Using SIESTA 5.4.2 at the LDA level, we search for the share of O replaced by S at which the gap between filled and empty levels of SrSnO3 (Imma) equals 1.59 eV within 0.06 eV. The crystal structures entering these calculations had been optimized with HSE06. Runs could be performed exclusively at 0, 2.78, 4.17 and 16.67 %, and no intermediate settings were considered.

We begin at 4.17 %, which gives 1.36 eV.

Because the value is too low and one run alone does not reveal which way to proceed, a second calculation at 16.67 % is carried out. It returns 0.96 eV.

The last step went in the wrong direction, so the next run is made on the other side, at 2.78 %. It gives 1.40 eV.

The result approached the target without attaining it, and the next setting, 0 %, lies further on. It returns 1.72 eV.

No available setting meets the target of 1.59 eV within the tolerance. The adjacent settings 0 % and 2.78 % bracket it, and the nearer result is that of 0 %, namely 1.72 eV. A straight line between the two results would reach the target near 1.1 %.